# Finding the biaxial strain in the (0001) plane that gives Al3In3PN5 (P3m1) a chosen density

The goal is the biaxial strain in the (0001) plane at which Al3In3PN5 (P3m1) has a density of 5.10 g/cm³, to within 0.01 g/cm³. Each run uses r2SCAN in VASP 6.6.1. Calculations can be done for -0.75, 0, +0.75 and +1.5 % and for no other setting.

We start at 0 % and get 5.05 g/cm³.

The result is too low, and stretching a crystal usually lowers its density. So -0.75 % is the next setting. It yields 5.10 g/cm³. This meets the target, 5.10 g/cm³, within the tolerance. The search took two runs.